# Tuning the mean nearest-neighbour distance of Na2CdSnSe4 (C2/m) by biaxial strain in the (010) plane

This study addressed the biaxial strain in the (010) plane required for a mean nearest-neighbour distance of 2.726 Å in Na2CdSnSe4 (C2/m), within 0.001 Å. The mean nearest-neighbour distance was calculated with LDA using CP2K. Only the settings -2.25, -1.5, -0.75 and 0 % were available for the calculations.

We started at 0 % and obtained 2.754 Å. The next step followed from the fact that stretching a crystal usually moves its atoms apart. Given that the value so far was too high, -1.5 % was evaluated and produced 2.737 Å.

A linear estimate from the last two runs placed the target near -2.47 %. The run at -2.25 %, the closest available setting, yielded 2.726 Å. With this value within the tolerance, the search ended.